**Picking out one of the crystals with the rock-salt structure that contain oxygen by its lattice parameter a**

Which of 9 crystals with the rock-salt structure that contain oxygen has a lattice parameter a of 4.7060 Å, within 0.0300 Å? We calculate the lattice parameter a with r2SCAN in VASP, one candidate at a time.

The mean atomic mass is known for all candidates. The table collects it.

```
candidate,mean atomic mass (u)
HgO,108
PdO,61
LiO,11
ZrO,54
CoO,37
EuO,84
CdO,64
MnO,35
NdO,80
```

Earlier results on crystals with the rock-salt structure that contain oxygen point to a trend: where the mean atomic mass is higher, the lattice parameter a is mostly larger. This trend guides the choice. Our first choice, NdO, yields 5.0115 Å. The value is too high. Next comes ZrO, whose mean atomic mass of 54 u is lower, and it gives 4.5774 Å. The last two results, on a straight line, place the target at a mean atomic mass near 62 u. PdO lies closest with 61 u and gives 4.4917 Å. PdO goes the wrong way. The rule of thumb fails here, and other factors besides the mean atomic mass matter. Since the value lies below the target, we move to a higher mean atomic mass and take CdO, at 64 u. It yields 4.7244 Å. This crystal meets the requirement, and we end the search.